Which of the crystals that contain chlorine has the wanted longitudinal speed of sound

Which of 10 crystals that contain chlorine has a longitudinal speed of sound of 5.481 km/s, within 0.090 km/s? To find out, I calculated the longitudinal speed of sound for one candidate at a time. I used PBEsol in Quantum ESPRESSO. Earlier calculations provide the mean nearest-neighbour distance of all candidates. These values are listed below.

\begin{tabular}{lr}
\hline
candidate & mean nearest-neighbour distance (Å) \\
\hline
Rb4BrCl3 (Pm-3m) & 3.31 \\
Na3LiCl4 (Pm-3m) & 2.75 \\
KAg3Cl4 (Pm-3m) & 2.81 \\
Rb4ClF3 (Pm-3m) & 2.98 \\
Rb4ICl3 (Pm-3m) & 3.40 \\
LiCdCl3 (cubic perovskite) & 2.77 \\
Cs4ICl3 (Im-3m) & 3.64 \\
Sr3NCl3 (Pm-3m) & 2.83 \\
HfBN2Cl (I-4m2) & 1.79 \\
Na4BrCl3 (Pm-3m) & 2.85 \\
\hline
\end{tabular}

Among crystals that contain chlorine, a larger mean nearest-neighbour distance mostly goes with a lower longitudinal speed of sound. This is known from earlier results. It helps us choose the next candidate.

1. For the first run, I chose KAg3Cl4. Its calculated longitudinal speed of sound is 3.475 km/s.
2. The result falls short of the target. The next crystal needs a smaller mean nearest-neighbour distance. HfBN2Cl fits this with 1.79 Å. Its result is 5.523 km/s.

This crystal meets the target. No further candidates need to be checked.